Among 11 crystals of space group I4/mmm, I looked for a Young's modulus of 113 GPa to within 10 GPa, calculating one candidate at a time with SevenNet-l3i5 in SevenNet.

Here is the volume per atom of each candidate, as found in earlier calculations.

| candidate | volume per atom (Å³) |
|---|---|
| Ag2Sb2Te3Se | 27.608 |
| CoNi4Si10 | 13.211 |
| Sc4AlN5 | 10.998 |
| LaPt2Si2 | 18.558 |
| TiIn2Co5N2 | 11.927 |
| Co2Pt3Si10 | 14.698 |
| Sc2GaN3 | 11.064 |
| ThMn2Ge2 | 17.646 |
| Ti5In2CoN2 | 14.248 |
| Co2NiCu | 11.103 |
| Cs2RbBr3 | 48.462 |

Earlier results for crystals of space group I4/mmm show that those with a larger volume per atom mostly have a lower Young's modulus, and I used this to guide my choice.

I began with Ti5In2CoN2 and got 132 GPa.

The result is above the target, so I picked ThMn2Ge2, whose volume per atom is larger at 17.646 Å³. It gives 110 GPa.

With this, the search is over: this crystal is the one I was after.